## Finding the biaxial strain in the (001) plane that sets the volume per atom of RuO4 (C2/c)

The question is at which biaxial strain in the (001) plane the volume per atom of RuO4 (C2/c) reaches 14.783 Å³, within 0.030 Å³. Calculations with r2SCAN+D3(BJ) in VASP answer it. Runs are available only at -1, 0, +1 and +2 %.

Run one is at 0 % and gives 14.552 Å³. The last result was too low. The next setting was chosen on the side indicated by a known effect. That effect is that stretching a crystal usually gives it more volume. With +1 %, the value is 14.774 Å³. No further runs are needed. The tolerance is met.